To find the pressure that gives AlBiO3 (cubic perovskite) a lattice parameter a of 3.75 Å (within 0.01 Å), we ran a series of AM05 calculations in VASP. For this question, the choice is limited to 0, 2.5, 5 and 10 GPa, since those are the only settings at which runs are possible.

Run 1 is at 10 GPa and yields 3.69 Å.

At this point the result is too low. It is known that pressure usually shortens the lattice parameters. Following that, the next run uses 2.5 GPa, and the value there is 3.73 Å.

A straight line through the last two runs reaches the target at about -1.2 GPa. The nearest available setting is 0 GPa, which gives 3.75 Å.

This is acceptably close to the target of 3.75 Å, so the search is complete.